We sought, among 11 single layers, a crystal with an electron affinity of 4.59 eV to within 0.10 eV. Candidates were calculated one after another with AM05 using SIESTA.

Values of the band gap from earlier calculations are collected for all candidates in the following table.

| candidate | band gap (eV) |
|---|---|
| NbSI2 | 0.49 |
| MgI2 | 3.70 |
| GaIn5Te6 | 1.50 |
| ZnCl2 | 4.95 |
| HfMoSnS6 | 0.27 |
| HfSn2S6 | 0.84 |
| CuSbBr4 | 0.53 |
| ZnCd3I8 | 2.45 |
| TiCdBr5Cl | 1.50 |
| NaSbBr4 | 1.98 |
| ZnCd3F8 | 4.02 |

Among single layers, a larger band gap has mostly been found together with a smaller electron affinity in earlier results, and the selection of candidates was guided accordingly.

The search started with MgI2, whose electron affinity comes out as 2.67 eV. The value lies below the target. The next candidate, HfSn2S6, has a smaller band gap of 0.84 eV and gives 5.81 eV. Fitting a straight line to the last two points, the target corresponds to a band gap near 1.95 eV. NaSbBr4, at 1.98 eV, is the nearest candidate left and yields 4.65 eV. This crystal thus satisfies the target of 4.59 eV within the tolerance and is the one sought.